On the biaxial strain in the (0001) plane required for a prescribed density of GaIn3Se2S2 (P3m1)

At which biaxial strain in the (0001) plane does the density of GaIn3Se2S2 (P3m1) come to 5.16 g/cm³, within 0.01 g/cm³? This is determined from r2SCAN+rVV10 calculations carried out in VASP. The available runs are restricted to -3, -2, -1 and 0 %, and no intermediate settings can be computed.

The initial run is made at 0 % and yields 4.94 g/cm³. The current value is too low. It is known that stretching a crystal usually lowers its density. The search therefore moves to -2 %, which yields 5.08 g/cm³. The straight line through the two most recent results meets the target at roughly -3.1 %. At -3 %, the nearest setting that can be used, the calculation gives 5.16 g/cm³. This meets the target: at -3 % the value is 5.16 g/cm³, after three runs in total.